Here I looked for the biaxial strain in the (0001) plane that gives ScInN2 (R-3m) a mean nearest-neighbour distance of 2.2463 Å, allowing a deviation of 0.0010 Å. All runs used PBEsol in VASP. One thing to be aware of is that the setting cannot be varied freely. Runs are possible at -2.4, -1.6, -0.8 and 0 % and at no other values.

The first run, at -2.4 %, gives 2.2370 Å. The current result is too low, and stretching a crystal usually moves its atoms apart. Putting those two together, the next setting to try was -0.8 %. It gave 2.2547 Å. The last two points, joined by a straight line, hit the target at about -1.56 %. The nearest setting to that is -1.6 %, which comes out at 2.2458 Å. This result is within the tolerance, which ends the search.